# Finding a crystal with the wanted shear modulus among crystals of space group P1

Among 11 crystals of space group P1, we look for one with a shear modulus of 97 GPa, to within 3 GPa. Each candidate is calculated in turn, with PET-MAD-S 1.6 in UPET. Here is the volume per atom for each candidate, taken from earlier calculations.

```
candidate      volume per atom (Å³)
AlIn5SbAs3P2                   27.5
Al2Ga3InAs4P2                  22.8
ZnAg2GeTe2Se2                  27.6
ZnAl2P2I2                      27.5
Cd12TeSeS10                    26.3
CdAg2SnSe2S2                   26.5
AlBSbAs                        20.8
ScAlCu2SeS3                    20.3
TaNbGeSe                       17.5
TaNbPN                         13.5
Mg4SiGe3N8                     11.5
```

Earlier results for crystals of space group P1 show that those with a larger volume per atom mostly have a lower shear modulus. We use this to guide the choice. The first candidate, AlBSbAs, comes out at 50 GPa. That is too low, so next we take a crystal with a smaller volume per atom: TaNbPN, whose volume per atom is 13.5 Å³. It gives 133 GPa. Going by a straight line through the last two points, a volume per atom of about 16.7 Å³ should hit the target. The nearest candidate left is TaNbGeSe (17.5 Å³), giving 96 GPa. Close enough to 97 GPa. This crystal is the one we were after.